Here 10 crystals that contain calcium are screened for a density of states near the Fermi level of 0.258 states/eV per atom, within 0.010 states/eV per atom. The density of states near the Fermi level of each candidate is computed separately with MS2 in GPAW 26.7.0. Each crystal structure had first been relaxed using PBEsol.

Each candidate's mean atomic mass is already available. The values are given below.

| candidate | mean atomic mass (u) |
|---|---|
| CaBe2Ge2 (P4/nmm) | 41 |
| CaFe2As2 (I4/mmm) | 60 |
| CaNi2As2 (I4/mmm) | 61 |
| CaCo2Ge2 (I4/mmm) | 61 |
| CaGeBP (P4/nmm) | 39 |
| CaPd2P2 (I4/mmm) | 63 |
| CaCu2Si2 (I4/mmm) | 45 |
| CaCo2As2 (I4/mmm) | 62 |
| CaCuO2 (P4/mmm) | 34 |
| CaNiGeH (P4/nmm) | 43 |

Within crystals that contain calcium, earlier results show a trend. Those whose mean atomic mass is higher mostly have a density of states near the Fermi level that is higher. This trend guides which candidate is taken next.

1. The first calculation is for CaCu2Si2. It yields a density of states near the Fermi level of 0.300 states/eV per atom.
2. The result is above the target. The next candidate, CaGeBP, has a lower mean atomic mass of 39 u and gives 0.255 states/eV per atom.

The target was 0.258 states/eV per atom, and this result lies within the tolerance. This crystal is therefore the one that was sought.